Among 12 crystals with the Heusler structure, one with a Fermi velocity of 2.21 ×10⁵ m/s within 0.30 ×10⁵ m/s is sought. Candidates are calculated one after another using WC in GPAW.

Values of volume per atom for the candidates, obtained in earlier calculations, are collected in the table below.

\begin{tabular}{lr}
\hline
candidate & volume per atom (Å³) \\
\hline
LiZn2Rh & 13.23 \\
LiSc2Co & 16.08 \\
MnGaPd2 & 14.29 \\
AlCu2Pt & 13.11 \\
Li2CuBi & 16.75 \\
MnFe2Si & 10.67 \\
Mg2PdPt & 15.53 \\
Mg2ZnPd & 16.26 \\
AlFe2Mo & 12.22 \\
MnGaNi2 & 11.78 \\
MnInNi2 & 13.27 \\
MnGaPt2 & 14.57 \\
\hline
\end{tabular}

In earlier work on crystals with the Heusler structure, crystals with a larger volume per atom were mostly found to have a higher Fermi velocity. The search uses this tendency to select candidates.

The initial calculation, for MnInNi2, yields 4.68 ×10⁵ m/s.

The value lies above the target. The search therefore moves to MnGaNi2, with a smaller volume per atom of 11.78 Å³, and obtains 4.12 ×10⁵ m/s.

A result above the target calls for a crystal with a smaller volume per atom. The next candidate, MnFe2Si (10.67 Å³), gives 1.28 ×10⁵ m/s.

The search ended without a match. The results so far and the rule that guided the search place the wanted crystal at a volume per atom between 10.67 Å³ and 11.78 Å³, but none of the untried candidates lies in that range. The closest result was that of MnFe2Si, at 1.28 ×10⁵ m/s.